The question is which of 10 crystals that contain scandium has an elastic constant C12 of 59.72 GPa, within 3.00 GPa. The elastic constant C12 is calculated one candidate at a time with MACE-MPA-0 in MACE. For each candidate, the volume per atom is already available from earlier calculations. These values are collected in the following table.

| candidate | volume per atom (Å³) |
|---|---|
| YScTi2O6 (P3m1) | 11.074 |
| ScZn3InO6 (R3m) | 12.918 |
| LaY2ScO6 (R3) | 14.618 |
| ScGaAgPt (F-43m) | 17.106 |
| Sc4CuAg3O8 (R-3m) | 14.013 |
| ScAl2Sb3 (P-6m2) | 24.154 |
| Sc6VTe2 (P-62m) | 22.452 |
| Sc2GaInSe6 (R3) | 24.410 |
| Sc4O (Pm-3m) | 19.041 |
| La2ScAlO6 (P4/mmm) | 12.290 |

For crystals that contain scandium, earlier results link the volume per atom and the elastic constant C12. Where the volume per atom is larger, the elastic constant C12 is mostly lower. This guides the selection. The search begins with LaY2ScO6, which gives an elastic constant C12 of 120.66 GPa. Too high, so we move to a larger volume per atom. The candidate is Sc6VTe2, at 22.452 Å³. The calculation yields 47.15 GPa. The result falls short of the target. So we choose Sc4O, whose volume per atom is smaller at 19.041 Å³. Its result is 59.42 GPa. The search stops at Sc4O. Its value of 59.42 GPa lies close enough to 59.72 GPa.